At which biaxial strain in the (001) plane does the density of BaSrZr2O6 (P4/mmm) reach 5.706 g/cm³, within 0.020 g/cm³? Calculations with PBEsol in VASP answer this. Only the settings -2, -1, 0, +1 and +2 % are available for calculation.

The first run, at 0 %, gives 5.798 g/cm³.

So far the result is too high, and physics points the way: stretching a crystal usually lowers its density. The search therefore tries +1 % and obtains 5.710 g/cm³.

This result lies close enough to the target of 5.706 g/cm³, and the search ends after two runs.